# Which biaxial strain in the (11-20) plane gives LiO (P6_3/mmc) the wanted static permittivity

The static permittivity of LiO (P6_3/mmc) is to be brought to 9.23 (tolerance 0.07) by varying the biaxial strain in the (11-20) plane. Each run uses PBEsol in the unnamed code. Only the following settings are open for runs: -1, 0, +1 and +2 %.

Initial setting 0 %. Result: 9.35. Too high. One run does not show which way to go, so a second run at +1 %: 9.80. That step went the wrong way. At −1 % the result is 9.00. Between −1 % and 0 % there is no further setting, and the target 9.23 lies between their results without either being within tolerance. Nearest result: 9.35, from 0 %. Estimated crossing by straight line: about −0.3 %.